Finding the pressure at which AlB5N6 (R3) reaches a given volume per atom

At which pressure would the volume per atom of AlB5N6 (R3) come to 6.520 Å³, within 0.007 Å³? This was determined by CHGNet 0.3.0 calculations in the chgnet package. The set of settings at which runs could be made was restricted to 0, 2, 4 and 6 GPa.

The search began at 0 GPa, which gave 6.652 Å³. At this point the result was too high. It is known that pressure lowers the volume per atom. The search therefore moved to 4 GPa, which gave 6.558 Å³. A linear estimate from the last two runs put the target at about 5.6 GPa, so the next run was made at the nearest available setting, 6 GPa. It gave 6.521 Å³. The tolerance was met at this point, and the search ended.

Each run from the steps above appears in the table below, listed in the order of execution.

| pressure (GPa) | volume per atom (Å³) |
|---|---|
| 0 | 6.652 |
| 4 | 6.558 |
| 6 | 6.521 |